Share of Zr replaced by Sn as a control parameter for the lattice parameter a of Ba2SrZr3O9 (P-3m1)

The question is at which share of Zr replaced by Sn the lattice parameter a of Ba2SrZr3O9 (P-3m1) reaches 5.972 Å, within 0.008 Å. We answer it with MACE-MPA-0 calculations in MACE. Each run must use one of the settings 0, 33.3, 66.7 and 100 %. Other settings are not available.

The first run, at 100 %, gives 5.885 Å.

The first run used a setting at one end of the available range, and its result came out too low. Only settings on one side are left to try, so the next run uses 33.3 %. It gives 5.950 Å.

A straight line through the two latest points gives about 11 %. We run the nearest available setting, 0 %, and get 5.992 Å.

Between 0 % and 33.3 % there is no further setting to try. Their results bracket the target of 5.972 Å, but neither lies within the tolerance, so the search stops here. We report 0 % as the closest, with 5.992 Å, and note that a linear interpolation places the target at about 16 %.